Which of 9 films with (10-10) faces that contain sulfur has a density of states near the Fermi level of 0.97 states/eV per atom, within 0.02 states/eV per atom? To find out, I calculated the density of states near the Fermi level of the candidates one at a time with r2SCAN in the unnamed code.

The table below lists the mean nearest-neighbour distance of each candidate, as known from earlier calculations.

```
candidate,crystal structure,film,mean nearest-neighbour distance (Å)
Ti3SeS2(10-10),–,"8 Å, Se at the surface",2.43
Ti3S2O(10-10),–,"8 Å, O at the surface",2.29
NbS(10-10),NiAs type,8.5 Å,2.44
Ti3TeS2(10-10),–,"8 Å, Te at the surface",2.46
Pd3Te4S2(10-10),–,"11 Å, S at the surface",2.56
TiS(10-10),NiAs type,5.6 Å,2.42
ZrS(10-10),–,"12 Å, S at the surface",2.57
CoS(10-10),NiAs type,5.7 Å,2.24
Zr4S3N(10-10),–,"12 Å, N at the surface",2.48
```

Among films with (10-10) faces that contain sulfur, a larger mean nearest-neighbour distance has mostly gone together with a lower density of states near the Fermi level in earlier results, and this guided the search.

For Ti3TeS2(10-10), the first candidate, the result was 0.63 states/eV per atom.

The result being too low, the next candidate was Ti3S2O(10-10), which has a smaller mean nearest-neighbour distance (2.29 Å). It gave 0.98 states/eV per atom.

That result identifies the crystal I was looking for, and no further candidates were examined.